**Picking from crystals that contain molybdenum by formation energy**

Among 16 crystals that contain molybdenum I want to find one with a formation energy of -0.255 eV/atom, within 0.040 eV/atom. The formation energy is computed with PET-OMAD-S in UPET for one candidate after another. Here is the volume per atom of each candidate, as found in earlier calculations.

| candidate | volume per atom (Å³) |
|---|---|
| AlMoN2 (P4/mmm) | 9.32 |
| TiMoN2 (R-3m) | 9.56 |
| TaMoSi2Ge2 (Cm) | 14.59 |
| RbMo3Te3 (P6_3/m) | 27.26 |
| TiMoCN (P4/mmm) | 9.81 |
| GaMoSi (P3_212) | 14.04 |
| TiMoN2 (P4/mmm) | 9.57 |
| Mo6SnPb (Pm-3) | 16.50 |
| TaWMo2 (Heusler) | 15.87 |
| TiMoSi2 (P-6m2) | 14.59 |
| Ru3MoGe4 (R3) | 14.33 |
| TiAlMoC (P-6m2) | 13.17 |
| Nb2WMoAs4 (Pmm2) | 16.42 |
| Al3Mo (I4/mmm) | 14.89 |
| NbMoB4 (P6/mmm) | 8.84 |
| TiMo5 (P2/m) | 15.29 |

For crystals that contain molybdenum, I know from earlier results that the formation energy mostly rises with the volume per atom. Where I need a higher formation energy, I pick a candidate whose volume per atom is larger. I start with TiMoN2 (R-3m), whose formation energy comes out at -1.132 eV/atom. The value falls short, so I look for a larger volume per atom and pick Mo6SnPb, at 16.50 Å³. Its result is 0.216 eV/atom. From a linear estimate based on the last two results, the target should lie near a volume per atom of 14.08 Å³. The closest remaining candidate is GaMoSi (14.04 Å³). It gives -0.390 eV/atom. That is too low, so I turn to a crystal with a larger volume per atom: TaWMo2, at 15.87 Å³. It gives -0.124 eV/atom. A straight line through the last two results puts the target at a volume per atom of about 14.97 Å³. Of the crystals left, Al3Mo comes nearest, at 14.89 Å³, and it gives -0.255 eV/atom. This is close enough to the target of -0.255 eV/atom, so I stop here with this crystal after five runs.